Which of 12 crystals of space group Cmmm that contain molybdenum has a Fermi velocity of 6.0 ×10⁵ m/s, within 0.1 ×10⁵ m/s? The Fermi velocity is calculated for one candidate at a time, with PBE in GPAW.

Earlier calculations give the volume per atom for every candidate, as shown in the table.

| candidate | volume per atom (Å³) |
|---|---|
| MnMo | 13.712 |
| HfMo | 18.431 |
| ReMo | 15.359 |
| TiMo | 15.947 |
| VMo | 14.614 |
| TaMo3 | 16.320 |
| AlMo | 15.326 |
| VMoSi2 | 13.848 |
| AgMo | 16.428 |
| NbMo | 16.745 |
| TaMo | 16.892 |
| AgMo3 | 16.208 |

The choice here is guided by earlier results for crystals of space group Cmmm that contain molybdenum: a larger volume per atom mostly comes with a higher Fermi velocity. First in line is VMoSi2, with a calculated value of 4.7 ×10⁵ m/s. The result lies below the target. The next candidate therefore has a larger volume per atom: ReMo, at 15.359 Å³, which gives 6.8 ×10⁵ m/s. Next comes VMo, whose volume per atom of 14.614 Å³ is closest to the linear estimate of 14.783 Å³. Its result is 5.0 ×10⁵ m/s. A linear estimate from the last two results places the target near a volume per atom of 15.028 Å³. The closest remaining candidate is AlMo (15.326 Å³), which yields 6.0 ×10⁵ m/s. That matches the target of 6.0 ×10⁵ m/s, so this is the crystal that was sought.